The aim was to find the share of Sb replaced by Bi for which the density of InSb (zinc blende) equals 6.600 g/cm³ within 0.070 g/cm³. All runs used r2SCAN in VASP. Calculations are available only at the following settings: 0, 25, 50, 75 and 100 %.

We began at 0 %, which yields 5.572 g/cm³. A value below the target at the limiting setting restricted the search to the settings on the opposite side. Accordingly, 25 % was chosen for the second run, and it gave 5.950 g/cm³.

A straight line through the last two runs reaches the target at about 68 %. The nearest available setting, 75 %, gives 6.647 g/cm³. This agrees with the target of 6.600 g/cm³ within the tolerance, and the search ends after three runs.